## A crystal with the wanted band gap, picked from crystals that contain gallium

Which of these 13 crystals that contain gallium has a band gap of 3.5 eV, give or take 0.1 eV? We work through them one by one with PBE+D3(BJ) runs in CP2K 2026.2. Below is the volume per atom per candidate, as found in earlier calculations.

| candidate | structure | volume per atom (Å³) |
|---|---|---|
| LaGaAs | I-4m2 | 23.345 |
| Al3GaSbAs3 | Ima2 | 24.437 |
| GaAlSb2 | R-3m | 23.488 |
| GaIn4As2P3 | Cm | 25.766 |
| Ga2O3 | Ia-3 | 10.329 |
| AlGaO3 | R-3 | 9.285 |
| Ga2CdAs2 | Cmmm | 20.615 |
| Ga3SbP2 | Imm2 | 22.964 |
| Ga3SbP4 | R3m | 22.544 |
| Al2Ga3As4P | R3m | 22.444 |
| Ga3InAs2P2 | Amm2 | 23.041 |
| LiGaO2 | P4/mmm | 8.519 |
| GaAl3N4 | P-43m | 10.692 |

Earlier results for crystals that contain gallium show that those with a larger volume per atom mostly have a smaller band gap, which helps pick the next candidate.

Run 1 is Al2Ga3As4P, and the band gap comes out as 0.9 eV. Below target. Next is AlGaO3, with a smaller volume per atom (9.285 Å³). Result: 3.8 eV. The linear estimate points to a volume per atom of about 10.646 Å³. Closest among the rest is GaAl3N4, with 10.692 Å³. Result: 3.5 eV. That settles it: this is the crystal we were looking for.